The maximum zone-centre phonon frequency without LO shift of crystals of two elements: a search for a given value

To identify which of 15 crystals of two elements reaches a maximum zone-centre phonon frequency without LO shift of 118.68 cm⁻¹ within 20.00 cm⁻¹, the maximum zone-centre phonon frequency without LO shift is calculated candidate by candidate with PBE as implemented in CP2K.

The table below lists the known mean atomic mass of each candidate.

```
candidate             mean atomic mass (u)
CaSi (Cmcm)                             34
VN (zinc blende)                        32
IrSi (P2_13)                           110
Al3W2 (Fmmm)                            90
Ge3C (P-4m2)                            57
Si5Sn3 (P3m1)                           62
Ag2Pb (antifluorite)                   141
PdRh (P4/mmm)                          105
TaGe2 (P6_222)                         109
Co2P (antifluorite)                     50
HfO2 (Pa-3)                             70
Ir2P (antifluorite)                    138
Ru3Sb (Pmmn)                           106
Pb4P (I4/mmm)                          172
ZrS (rock salt)                         62
```

For crystals of two elements, it is known from earlier results that the maximum zone-centre phonon frequency without LO shift is mostly lower where the mean atomic mass is higher. This relation served as a guide in the search. For VN, the first crystal calculated, the maximum zone-centre phonon frequency without LO shift comes out as 525.33 cm⁻¹. This result is too high, so a crystal with a higher mean atomic mass is taken next: Ir2P, with a mean atomic mass of 138 u. It gives 323.36 cm⁻¹. The value is too high, and Pb4P, having a higher mean atomic mass of 172 u, is therefore examined. It gives 119.96 cm⁻¹. This crystal meets the target within the tolerance and is thus the one being looked for.